## On the pressure required for a prescribed band gap of ZrO2 (fluorite)

The question addressed here is at which pressure the band gap of ZrO2 (fluorite) reaches 3.429 eV, within 0.005 eV. It is answered by PBE calculations in FLEUR MaX-R8.1. Calculations can be carried out only at 0, 3, 6 and 9 GPa.

At 6 GPa, the first calculation yields 3.399 eV. The value falls short of the target. Since one run does not indicate the direction of change, a second calculation is made at 3 GPa. It gives 3.366 eV. A straight line through the last two runs reaches the target at about 8.7 GPa. The nearest available setting, 9 GPa, gives 3.430 eV. With this result inside the tolerance, the search ends.